## Selection of a crystal with a target effective hole mass from crystals that contain yttrium

The target is an effective hole mass of 0.58 mₑ, within 0.02 mₑ, among 10 crystals that contain yttrium. The effective hole mass is obtained for one candidate at a time from PBE calculations in FLEUR. Prior to these calculations, all structures were relaxed with PBEsol.

For each candidate, the minimum direct gap has been obtained in earlier calculations. These values are as follows.

| candidate | structure | minimum direct gap (eV) |
|---|---|---|
| YScAl2N4 | P2/m | 0.7 |
| Li2YInO4 | I-4m2 | 3.1 |
| Y5InN6 | C2/m | 1.1 |
| YSc2AlN4 | I4/mmm | 0.4 |
| YSc2InN4 | I-4m2 | 0.8 |
| YSc2InN4 | Pmm2 | 0.7 |
| LuYAl2O6 | P4/mmm | 3.7 |
| Y2ScInN4 | R-3m | 1.5 |
| YSc2InN4 | P4mm | 0.4 |
| YAlO3 | P6_3/mmc | 4.1 |

The choice is guided by earlier results for crystals that contain yttrium, in which those with a larger minimum direct gap mostly also have a larger effective hole mass. A first calculation for LuYAl2O6 yields 0.74 mₑ. With the value too high, Li2YInO4 is chosen next for its smaller minimum direct gap of 3.1 eV. Its result is 0.86 mₑ. For Li2YInO4, the result deviates further from the target, which the rule of thumb does not predict. Factors other than the minimum direct gap evidently contribute, and the search continues. As the value exceeds the target, the next candidate is chosen with a smaller minimum direct gap. This is Y2ScInN4 (1.5 eV), which yields 0.57 mₑ. This crystal is the one looked for, and no further candidates need to be examined.